The task is to find which of 9 crystals that contain calcium has an isotopically pure lattice thermal conductivity at 300 K of 21.3 W/(m K), within 0.4 W/(m K). Single-candidate runs with PET-OMat-S in UPET 0.3.1 are used.

Values of the transverse speed of sound from earlier calculations are given for each candidate in the table below.

```
candidate                  transverse speed of sound (km/s)
CaMg2As2 (P-3m1)                                        3.3
CaO (rock salt)                                         4.7
CaMg2Sb2 (P-3m1)                                        2.5
Ca2PBr (R-3m)                                           2.7
CsCaF3 (cubic perovskite)                               2.6
BaCaLi2Sb2 (P-3m1)                                      2.5
CaMg2AsP (P3m1)                                         3.6
CaAs2O6 (P-31m)                                         3.7
CaMg2P2 (P-3m1)                                         4.2
```

In earlier results for crystals that contain calcium, transverse speed of sound and isotopically pure lattice thermal conductivity at 300 K mostly rise together, with a higher transverse speed of sound corresponding to a higher isotopically pure lattice thermal conductivity at 300 K. Candidates are chosen accordingly. Starting with CaAs2O6 gives 12.4 W/(m K). Too low. Moving to a higher transverse speed of sound, CaO (4.7 km/s) is calculated next and gives 21.5 W/(m K). This is within the tolerance of the target, so this crystal is the one sought.